Which biaxial strain in the (010) plane brings the mean nearest-neighbour distance of NbW3Se8 (Pmm2) to 2.537 Å, within 0.001 Å? PBE+D3(BJ) calculations in VASP 6.6.1 are made at several settings to find out. The available settings are limited to -3, -2, -1 and 0 %.

At 0 %, the first result is 2.542 Å. It is known that stretching a crystal usually moves its atoms apart. The value so far being too high, -2 % was chosen next and gave 2.532 Å. A linear estimate from the last two results puts the target near -1.0 %. The closest setting is -1 %, which gives 2.537 Å. This meets the target of 2.537 Å within the tolerance, and the search stops after three runs.